**Screening crystals that contain sulfur by effective hole mass**

Task: which of 16 crystals that contain sulfur has an effective hole mass of 0.37 mₑ, within 0.02 mₑ? We calculate the effective hole mass with optB88-vdW in SIESTA, one candidate at a time. Here is the minimum direct gap for each candidate, taken from earlier calculations.

| candidate | minimum direct gap (eV) |
|---|---|
| ZnBeS2 (P3m1) | 3.278 |
| CaSO4 (Cmcm) | 6.290 |
| Zn6Te2Se3S (P3m1) | 0.376 |
| HgPbS2 (P3m1) | 1.107 |
| Mg7Se3S4 (R3m) | 2.768 |
| Zn2CdSe2S (I-4m2) | 1.092 |
| LiLu4ScS8 (F-43m) | 1.924 |
| MgZn2Se2S (I-4m2) | 1.970 |
| Zn6Se5S (Cm) | 1.238 |
| WS2 (P6_3/mmc) | 1.726 |
| Ge2SeS (Pmn2_1) | 1.173 |
| PtSnS4 (C2/m) | 1.181 |
| GaInS2 (P-6m2) | 0.711 |
| Li2HgSnSe3S (Cm) | 0.838 |
| SnS (Cmcm) | 0.734 |
| WS2 (R3m) | 1.810 |

For crystals that contain sulfur, earlier results show that a larger minimum direct gap mostly goes with a larger effective hole mass. We use this to pick the next candidate.

For HgPbS2, the first candidate, the effective hole mass is 0.68 mₑ. Too high. We move to a smaller minimum direct gap and choose Zn6Te2Se3S, whose minimum direct gap is 0.376 eV. The result is 0.22 mₑ. The linear estimate for the minimum direct gap is about 0.614 eV. No crystal left matches it exactly. GaInS2 comes closest with 0.711 eV and gives 0.28 mₑ. This is too low. So we pick a crystal with a larger minimum direct gap: Li2HgSnSe3S, with 0.838 eV. It gives 0.38 mₑ. This value is close enough to 0.37 mₑ. We have found our crystal.